## Selecting from oxygen vacancies in crystals that contain oxygen for a required defect formation energy

This section describes a search over 9 oxygen vacancies in crystals that contain oxygen. The target is a defect formation energy of 4.9 eV, with a tolerance of 0.2 eV, and each defect formation energy is computed with r2SCAN+D3(BJ) in the unnamed plane-wave code, one candidate at a time. For each candidate, the outward shift of the neighbours from earlier calculations is listed here.

```
candidate,crystal structure,defect,mean outward shift of neighbours (Å)
TaInO4,P2/c,"O vacancy (next to 1 In and 2 Ta), cell of 23 atoms",-0.138
CdSn5O6,Pmm2,"O vacancy (site 4 of 4), cell of 23 atoms",-0.119
Bi2SeO5,Aem2,"O vacancy (site 1 of 6), cell of 31 atoms",-0.338
Si3SnO8,Immm,"O vacancy (site 2 of 3), cell of 47 atoms",0.077
SnO,P4/nmm,"O vacancy, +1.2% biaxial strain in the (001) plane, cell of 31 atoms",-0.026
GaBiO3,R3c,"O vacancy, cell of 29 atoms",-0.055
Y2O3,Ia-3,"O vacancy, cell of 39 atoms",0.049
Cu2SO4,Fddd,"O vacancy, cell of 27 atoms",-0.278
Mg2Al3GaO8,R-3m,"O vacancy (next to 3 Al and 1 Mg), cell of 27 atoms",-0.039
```

For oxygen vacancies in crystals that contain oxygen, earlier calculations show that the defect formation energy is mostly higher where the outward shift of the neighbours is larger. We made use of this trend when choosing candidates.

The first candidate is the O vacancy in Mg2Al3GaO8, and its defect formation energy comes out as 7.4 eV. The result is above the target. We therefore pick the O vacancy in TaInO4, whose outward shift of the neighbours is smaller at -0.138 Å, and obtain 5.0 eV. This is within the tolerance of the target value, so this crystal is the one we wanted and no further candidates need to be checked.